The task is to locate the biaxial strain in the (100) plane at which TiSnS4 (Imma) reaches a density of 3.641 g/cm³, with a tolerance of 0.009 g/cm³. Calculations were done with PBE in CP2K. Only the following settings can be checked: -0.75, 0, +0.75 and +1.5 %.

First, at 0 %: 3.615 g/cm³. Current result: too low. It is known that stretching a crystal usually lowers its density. That points to -0.75 %, which gives 3.659 g/cm³. The search ends without a match. The target of 3.641 g/cm³ lies between the results for -0.75 % and 0 %, two neighbouring settings, but neither is within tolerance. The closest is -0.75 %, with 3.659 g/cm³. A straight line between the two results reaches the target at about -0.44 %.